One at a time, 10 crystals that contain selenium are calculated with MS2 in GPAW until one shows a band gap of 1.04 eV, within 0.08 eV. Prior to the calculations, LDA was used to relax the crystal structures.

Listed below is the mean atomic mass of every candidate, which is known in advance.

```
candidate           mean atomic mass (u)
NaNbSeS (P-6m2)                       57
NaTaSeS (P-6m2)                       79
CuBSe2 (I-42d)                        58
Zn2SeS (R3m)                          60
AgAuHgSiSe4 (I-4)                    106
CdPbSe2 (P3m1)                       119
Zn2SeS (P-4m2)                        60
Lu2ScGaSe6 (P-6m2)                    94
Mg2SeS (R3m)                          40
Al2GaInSe6 (Cm)                       71
```

Among crystals that contain selenium, a higher mean atomic mass has mostly gone with a smaller band gap in earlier results, and this guides the search.

1. The search starts with AgAuHgSiSe4, which gives 0.00 eV.
2. With the result below the target, NaTaSeS is chosen for its lower mean atomic mass of 79 u. It gives 0.70 eV.
3. A straight line through the last two results puts the target at a mean atomic mass of about 66 u. Of those left, Al2GaInSe6 comes nearest (71 u), and it gives 1.83 eV.

Taken together, the results so far and the rule guiding the search place the sought crystal at a mean atomic mass between 71 u and 79 u. None of the candidates not yet computed falls in that range, so the search closes after three runs without a match. The nearest value came from NaTaSeS, at 0.70 eV.